### Screening of crystals that contain hafnium for a chosen band gap

Which of 13 crystals that contain hafnium has a band gap of 0.573 eV, within 0.100 eV? To answer this, the band gap was calculated for one candidate at a time with PBEsol in GPAW. Structural relaxation had been carried out separately with PBE, prior to the calculations reported here. The table that follows gives the mean atomic mass of each candidate, known in advance.

| candidate | structure | mean atomic mass (u) |
|---|---|---|
| HfAg4SnPb2Se8 | C2 | 111 |
| HfTiSi4 | Amm2 | 56 |
| CsScHf2O6 | P4/mmm | 63 |
| ZrHfPtP | P2_1/m | 124 |
| HfGeO4 | P-42_1m | 53 |
| HfTaO4 | P-4m2 | 71 |
| HfWO4 | I-4m2 | 71 |
| Ba2HfTiO6 | Pmm2 | 60 |
| ZrHfSe4 | P2_1/m | 98 |
| ZrHfTiSiO8 | Pmm2 | 39 |
| Hf2TaNbC4 | P4mm | 85 |
| HfMoN2 | P4/mmm | 76 |
| HfIn2SiO7 | Cm | 50 |

Since, for crystals that contain hafnium, a higher mean atomic mass has mostly been found together with a smaller band gap, this trend served as a guide for the choice. The first candidate is Ba2HfTiO6, with a calculated band gap of 2.341 eV. Too high. A crystal with a higher mean atomic mass is chosen, ZrHfSe4 (98 u), and gives 0.572 eV. This matches 0.573 eV within the tolerance, and the search ends with this crystal.